Finding the pressure that gives AlAs (zinc blende) a target Grüneisen parameter

At which pressure does the Grüneisen parameter of AlAs (zinc blende) reach 0.448, within 0.005? You answer this with PBEsol calculations in Quantum ESPRESSO 7.5. For this task, you pick your runs from 0, 0.5, 1, 1.5 and 2 GPa and from nothing else.

The first run, at 0 GPa, gives 0.523. The first value is too high, and the setting behind it already lies at the edge of the range. The remaining candidates all lie on one side, and 0.5 GPa comes next. It yields 0.499. From a linear estimate, the target lies at about 1.56 GPa. You run the nearest setting, 1.5 GPa, which gives 0.450. The value is within the tolerance, and the search ends after three runs.